Using r2SCAN in VASP, we went through 15 crystals of three elements one candidate at a time, looking for one with a formation energy of -2.392 eV/atom, within 0.100 eV/atom.

Earlier calculations give the mean nearest-neighbour distance for every candidate, as summarised in the following table.

```
candidate     structure  mean nearest-neighbour distance (Å)
CoNi2Pt12          I4/m                               2.7102
HfSn3O8            C2/m                               2.0625
SrSnO3           P6_3mc                               2.1576
Al3InP4           P-4m2                               2.3953
Hf4CN3            Pm-3m                               2.2706
CdHg4Se5           Imm2                               2.6714
TaNbGe2            R-3m                               2.6200
NaAlF4             Cmcm                               1.8775
KClO3            P2_1/m                               1.7482
Cr2FeS4          spinel                               2.3284
GaIn3N4              Pm                               2.0548
Hf3Ti2Si3      P6_3/mcm                               2.6689
ScNiBi     half-Heusler                               2.6917
SiGe2Pb             R3m                               2.4871
NbVSi              P3m1                               2.4495
```

In earlier results for crystals of three elements, candidates with a larger mean nearest-neighbour distance mostly also had a higher formation energy, so we let the mean nearest-neighbour distance steer the search.

We begin with NaAlF4, whose formation energy comes out at -3.643 eV/atom.

Since the value is too low, the next candidate should have a larger mean nearest-neighbour distance. We chose Hf4CN3, with 2.2706 Å, and found -1.833 eV/atom.

Drawing a straight line through the last two points, we expect the target at a mean nearest-neighbour distance of roughly 2.1492 Å. SrSnO3, at 2.1576 Å, is the nearest of those remaining and gives -2.229 eV/atom.

From a linear estimate based on the last two results, the target corresponds to a mean nearest-neighbour distance near 2.1111 Å. The closest remaining candidate is HfSn3O8 (2.0625 Å), which yields -2.385 eV/atom.

This is within the tolerance of the target value, so this crystal is the one we were looking for, found after four runs.